**Screening crystals that contain selenium by density**

The aim is to find which of 10 crystals that contain selenium has a density of 6.51 g/cm³ to within 0.20 g/cm³. Candidates are taken one at a time and calculated with PBE+D3(BJ) in GPAW 26.7.0.

Below are the candidates together with their known mean atomic mass.

| candidate | structure | mean atomic mass (u) |
|---|---|---|
| NbWTeSe3 | P3m1 | 106.88 |
| Bi8PSe3 | P3m1 | 161.64 |
| AgSbP2Se6 | C2 | 76.54 |
| GaInSeS | P3m1 | 73.89 |
| VPt2Te2Se4 | C2/m | 112.47 |
| Ga2Te2Se | R-3m | 94.72 |
| Hf3Te2Se2S2 | C2/m | 112.53 |
| W3MoSe7S | P3m1 | 102.69 |
| Al2Ag2Se3S | P3m1 | 67.33 |
| MoSnSe2S2 | P-6m2 | 72.79 |

Earlier results for crystals that contain selenium show that those with a higher mean atomic mass mostly also have a higher density. We used this to guide the choice of candidates.

We start with Hf3Te2Se2S2, which gives 7.34 g/cm³. To bring the value down, we take W3MoSe7S, which has a lower mean atomic mass (102.69 u). This gives 8.76 g/cm³. The result for W3MoSe7S moved away from the target, against the rule of thumb, so the mean atomic mass is not all that counts. We continue the search. To bring the value down, we take MoSnSe2S2, which has a lower mean atomic mass (72.79 u). This gives 5.86 g/cm³. A straight-line estimate through the latest two results gives a mean atomic mass of about 79.49 u. Of the candidates not yet calculated, AgSbP2Se6 lies nearest, at 76.54 u, and yields 5.09 g/cm³. With AgSbP2Se6 the value went the wrong way, contrary to the rule of thumb. This shows that the mean atomic mass alone does not decide the result, and the search goes on. Since the value is too low, the next choice is Ga2Te2Se, with a higher mean atomic mass of 94.72 u. Its result is 6.51 g/cm³. This crystal therefore meets the requirement, which completes the search after five runs.